Here is the search for a maximum zone-centre phonon frequency without LO shift of 761.16 cm⁻¹, within 30.00 cm⁻¹, among 12 crystals of three elements. Each candidate was calculated in turn with PBEsol in Quantum ESPRESSO.

I have listed the mean nearest-neighbour distance for every candidate below, as known from earlier calculations.

| candidate | mean nearest-neighbour distance (Å) |
|---|---|
| Li2WO4 (spinel) | 1.8883 |
| Li3OF (Pm-3m) | 1.9752 |
| Pb2SeS (P-4m2) | 2.8556 |
| Hf2TeN2 (Immm) | 2.2930 |
| GaBSb2 (P-4m2) | 2.4006 |
| AlCuTe2 (P3m1) | 2.5513 |
| NaAuS (P6_3/mmc) | 2.6698 |
| ScPO4 (Cmmm) | 1.7647 |
| NaLiS (P4/nmm) | 2.5630 |
| AlGa2N3 (I-4m2) | 1.9214 |
| GaAlSb2 (P-4m2) | 2.6516 |
| MoSi3C4 (P3m1) | 1.9001 |

To choose, I relied on what earlier results show for crystals of three elements: where the mean nearest-neighbour distance is larger, the maximum zone-centre phonon frequency without LO shift is mostly lower.

The first candidate was MoSi3C4, and its maximum zone-centre phonon frequency without LO shift came out as 833.57 cm⁻¹.

With the result too high, AlGa2N3 came next because of its larger mean nearest-neighbour distance (1.9214 Å). It gave 735.00 cm⁻¹.

That puts it within the tolerance, so I stopped the search with this crystal.